Using SIESTA with LDA, we search for the biaxial strain in the (001) plane that brings the mean nearest-neighbour distance of Ni3Ag3Sn2 (Pm) to 2.5915 Å within 0.0007 Å. Calculations are available only at 0, +1, +2 and +3 %.

The first run, at 0 %, gives 2.5791 Å.
The value obtained so far is too low. It is known that stretching a crystal usually moves its atoms apart, so the search moves to +1 % and obtains 2.5854 Å.
Drawing a straight line through the last two results points to about +2.0 %. The run at +2 %, closest to this, gives 2.5917 Å.
The result is close enough to the target of 2.5915 Å, so no further runs are needed.

For reference, each run is listed below in order of execution.

| strain (%) | mean nearest-neighbour distance (Å) |
|---|---|
| 0 | 2.5791 |
| 1 | 2.5854 |
| 2 | 2.5917 |